The question is at which biaxial strain in the (001) plane the maximum zone-centre phonon frequency without LO shift of AlGa2As3 (Imm2) comes to 340.74 cm⁻¹, within 0.70 cm⁻¹. It is settled by PET-OMat-S calculations run in UPET 0.3.1. We can run at -0.8, 0, +0.8 and +1.6 %, nothing in between.

A first calculation at 0 % yields 345.65 cm⁻¹. That is too high, and one run does not show which way to go, so a second run is made at +0.8 %. It gives 341.08 cm⁻¹. The search ends with this run, as the result lies within the tolerance.